### Density of NbCu3Se2S2 (Cmm2) as a function of biaxial strain in the (001) plane

The biaxial strain in the (001) plane at which NbCu3Se2S2 (Cmm2) attains a density of 4.622 g/cm³, within 0.008 g/cm³, is sought through calculations with PBE in VASP 6.6.1. Results are available solely for -1, -0.5, 0, +0.5 and +1 %.

The search starts at 0 %, with 4.698 g/cm³.

It is known that stretching a crystal usually lowers its density. As the value obtained so far is too high, +1 % is chosen next and yields 4.619 g/cm³.

As this lies within the tolerance, no further runs are needed. The search took two runs.

Interpolation between the runs places the exact value of 4.622 g/cm³ at about +0.962 %.